The share of Se replaced by S required for a chosen mean nearest-neighbour distance in GaSb3Te2Se4 (Cm)

In this exercise, the share of Se replaced by S is varied until the mean nearest-neighbour distance of GaSb3Te2Se4 (Cm) equals 2.6934 Å within 0.0070 Å. The values are calculated with rev-vdW-DF2 using VASP 6.6.1. Calculations are available only at the following settings: 0, 25, 50, 75 and 100 %.

At 0 %, the initial run gives 2.7955 Å. The first run was made at the extreme setting, and the value obtained is too high. Only settings on one side remain, so 50 % is taken next. It gives 2.6942 Å. This value is close enough to 2.6934 Å, and the search is complete after two runs.